The aim of this series is to determine at which biaxial strain in the (001) plane the band gap of GaCuSeS (Cc) reaches 0.287 eV, within 0.006 eV. Calculations with PBE in the unnamed code are used to answer this. Runs are possible at -0.75, 0, +0.75 and +1.5 % and at no other settings.

The initial run was made at 0 % and produced 0.338 eV.

The result lies above the target. Since one run alone does not indicate the direction of change, a further calculation was performed at +1.5 %. It gave 0.275 eV.

The target lies between the results at 0 % and +1.5 %, so the next run was made at +0.75 %, which lies between them. It gave 0.305 eV.

Between the neighbouring settings +0.75 % and +1.5 % the result passes the target of 0.287 eV, yet neither setting lies within the tolerance. The nearest result is that of +1.5 %, namely 0.275 eV. Interpolating linearly, the target would be reached at roughly +1.20 %.